For TaW (Cmmm), which strain along [001] under uniaxial stress gives a Fermi velocity of 6.44 ×10⁵ m/s, within 0.02 ×10⁵ m/s? Each run is a PBE calculation in Elk. Only the following settings are available: -2.25, -1.5, -0.75 and 0 %.

At -1.5 %, the first run gives 6.48 ×10⁵ m/s. A second run is needed to find the direction, since the value is too high. At -2.25 % it gives 6.57 ×10⁵ m/s. Reverse the direction. The run at 0 % gives 6.27 ×10⁵ m/s. The target lies between the results at -1.5 % and 0 %. The next run is at -0.75 %, between them. It gives 6.37 ×10⁵ m/s. No setting meets the tolerance. -1.5 % and -0.75 % are neighbouring settings. The target 6.44 ×10⁵ m/s lies between their results, but neither result is close enough. The closer one is -1.5 %, with 6.48 ×10⁵ m/s. A straight line between the two results reaches the target at about -1.23 %.